This section asks what share of Fe replaced by Co brings the lattice parameter a of TiVMnFe (P4mm) to 2.8920 Å. A tolerance of 0.0010 Å applies, and the calculations use PBEsol in VASP. No settings other than 0, 25, 50, 75 and 100 % can be run.

The initial run is made at 0 % and gives 2.8712 Å. The opening run, at an outermost setting, returned a value below the target. All remaining candidates lie on one side of it. The search continues with 25 %, which gives 2.8748 Å. The last change brought the value closer without reaching the target. A further step to 75 % gives 2.8867 Å. Fitting a straight line through the last two runs suggests about 97 %. At 100 %, the nearest available setting, the value is 2.8920 Å. This meets the target of 2.8920 Å within the tolerance. Four runs were needed in total.